**Dependence of the volume per atom of Ga2WB2 (Imm2) on biaxial strain in the (100) plane**

For Ga2WB2 (Imm2), we seek the biaxial strain in the (100) plane giving a volume per atom of 12.45 Å³, with a tolerance of 0.02 Å³, from PBE calculations carried out in GPAW 26.7.0. Calculations are available only at -2.4, -1.6, -0.8 and 0 %.

The first run, at 0 %, gives 12.86 Å³.

It is known that stretching a crystal usually gives it more volume. As the result was too high, the search moved to -0.8 % and obtained 12.72 Å³.

Drawing a straight line through the last two results gives about -2.34 % for the target. At -2.4 %, the nearest setting available, the result is 12.45 Å³.

With this, the search for 12.45 Å³ is complete after three runs.